Here we search 11 crystals that contain lead for a formation energy of −2.093 eV/atom, allowing 0.080 eV/atom. The calculations use PBEsol in VASP and treat one candidate at a time.

The following table shows the mean atomic mass for all candidates, taken as known.

```
candidate,mean atomic mass (u)
PbSnS2 (Imma),97.51
SrTiPb2O6 (P4mm),64.59
YPb2 (P6/mmm),167.77
BaPbBr6 (R-3m),102.99
ScPb2BiO6 (Amm2),76.43
La2SnPbS6 (P2_1/c),79.61
VPb3N3 (Cmcm),102.08
In4SnPb3 (I-42m),149.95
Cd2Sn5PbTe6Se2 (Fmmm),121.82
NbVGa2Pb4O12 (I4/mmm),65.20
Pb5Bi (R32),207.50
```

For crystals that contain lead, earlier results suggest a simple trend: the mean atomic mass and the formation energy tend to rise together, so a higher mean atomic mass mostly means a higher formation energy. We let this trend guide the search.

1. The calculation for PbSnS2 comes first and gives −0.501 eV/atom.
2. We are above the target, and a crystal with a lower mean atomic mass comes next: NbVGa2Pb4O12, at 65.20 u. Its result is −1.856 eV/atom.
3. This is too high, so we turn to a crystal with a lower mean atomic mass: SrTiPb2O6, whose mean atomic mass is 64.59 u. It gives −2.087 eV/atom.

With this, the target of −2.093 eV/atom is met, and the search among the crystals ends.